**Exercise: matching a band gap within a set of crystals of space group P6_3/mmc**

Problem: which of 11 crystals of space group P6_3/mmc has a band gap of 6.0 eV, within 0.2 eV? The band gap is calculated for one candidate at a time with HSE06 in VASP. All geometries come from an earlier relaxation with PBEsol.

Already available for each candidate is its mean atomic mass, as listed here.

| candidate | mean atomic mass (u) |
|---|---|
| RuGe | 86.85 |
| SiSn | 73.40 |
| NbP | 61.94 |
| ZnS | 48.72 |
| YAuO2 | 79.47 |
| NaAuTe | 115.85 |
| PbTiO3 | 60.61 |
| CO2 | 14.67 |
| KLiS2 | 27.54 |
| TiO2 | 26.62 |
| SrHfO3 | 62.82 |

To guide the choice, we use a trend from earlier results for crystals of space group P6_3/mmc: those with a higher mean atomic mass mostly have a smaller band gap.

We begin with TiO2 and obtain 4.9 eV. As the value falls short of the target, the next candidate should have a lower mean atomic mass. This is CO2, at 14.67 u, which gives 5.9 eV. The search ends with CO2 at 5.9 eV, after two runs.